For Cr (bcc), the goal is a Fermi velocity of 5.710 ×10⁵ m/s within 0.008 ×10⁵ m/s, and r2SCAN calculations in VASP are used to find the pressure that achieves it. Runs were possible at 0, 2, 4, 6 and 8 GPa and at no other settings, which limits the question to these points.

The first run, at 0 GPa, gives 5.673 ×10⁵ m/s. With the first run at a limit of the range and its value too low, the search could move in one direction only. It turned next to 2 GPa, and the result was 5.714 ×10⁵ m/s. The result falls within the tolerance, which ends the search after two runs.